Which biaxial strain in the (111) plane gives Pd3Sn (Cu3Au type) a refractive index at 193 nm of 1.354, to within 0.003? This is determined by calculations with AK13 in VASP 6.6.1. Structure relaxation was done separately, with r2SCAN, before these calculations. The available settings are -3, -1.5, 0, +1.5 and +3 %, and runs at any other setting are not possible.

The first run, at 0 %, gives 1.349.

The value is too low, and a single point gives no direction. A second run at −1.5 % gives 1.362. No setting meets the tolerance. −1.5 % and 0 % are neighbours and bracket the target of 1.354, but neither result is close enough. The closest is 0 %, with 1.349. Linear interpolation between the two reaches 1.354 at about −0.6 %.